Searching over the strain along [0001] under uniaxial stress for a target birefringence in La2O3 (P-3m1)

Our question concerns La2O3 (P-3m1): for which strain along [0001] under uniaxial stress is its birefringence equal to -0.0415, within a tolerance of 0.0010? We answer it by calculation, using VASP 6.6.1 with PBE. The available settings are limited to -2, -1, 0, +1 and +2 %, and the answer must be sought among these.

Our starting point is 0 %, which gives -0.0283. This is too high. Since a single run does not tell us in which direction to go, we make a second run at -1 %, which gives -0.0225. A straight line through the last two results reaches the target at about +2.3 %. The nearest available setting is +2 %, which gives -0.0413. The value agrees with the target of -0.0415 within the tolerance, which concludes the search after three runs.